The maximum atomic spin moment of MnInO3 (P6_3/mmc) depends on the biaxial strain in the (0001) plane. We look for the biaxial strain in the (0001) plane at which it equals 3.46 μB, within 0.01 μB. All runs use TPSS in VASP. The crystal structures were relaxed beforehand with PBEsol. Runs are possible only at the settings -2.4, -1.6, -0.8 and 0 %.

Start with a run at 0 %. This gives 3.54 μB. The first setting lies at the end of the range. Its value is too high. So the search continues on the one side that is left, with -1.6 %. This gives 3.38 μB.

A linear estimate from the last two runs gives about -0.80 %. The nearest setting we can use is -0.8 %. There the value is 3.47 μB. The value matches the target within the tolerance. The search is complete after three runs.

The table that follows repeats each run described above. The runs are given in the order in which they were made.

| strain (%) | max. spin moment of an atom (μB) |
|---|---|
| 0 | 3.54 |
| -1.6 | 3.38 |
| -0.8 | 3.47 |